# The transverse speed of sound of crystals of space group P4/mmm that contain tin and how to select by it

Consider 11 crystals of space group P4/mmm that contain tin. Using PBEsol in VASP, we calculate the transverse speed of sound candidate by candidate until one reaches 1.64 km/s within 0.08 km/s. The table below gives the mean atomic mass of each candidate, which is known in advance.

```
candidate  mean atomic mass (u)
Ba2TaSnO6                 67.03
SrSnTe2                  115.38
CaSnTe2                  103.50
Ca6SiSnO2                 41.93
Mg4GeSn                   48.09
CoAuSn4                  121.79
GeSnS2                    63.86
NaSn                      70.85
SrTi2SnO6                 39.81
SrSn2PbO6                 62.82
AgPd2Sn                  109.86
```

For crystals of space group P4/mmm that contain tin, earlier results indicate that mean atomic mass and transverse speed of sound mostly run against each other. A higher mean atomic mass tends to mean a smaller value of transverse speed of sound, and we let this steer the search.

The first candidate is Mg4GeSn, and its transverse speed of sound comes out as 3.13 km/s. The value lies above the target, so the next candidate should have a higher mean atomic mass. We take CaSnTe2, with 103.50 u, and obtain 2.09 km/s. This is too high, so we turn to a crystal with a higher mean atomic mass: SrSnTe2, whose mean atomic mass is 115.38 u. It gives 1.93 km/s. We are above the target and therefore move to a higher mean atomic mass. For CoAuSn4, at 121.79 u, we find 1.64 km/s. The result meets the condition, so this is the crystal sought, found after four runs.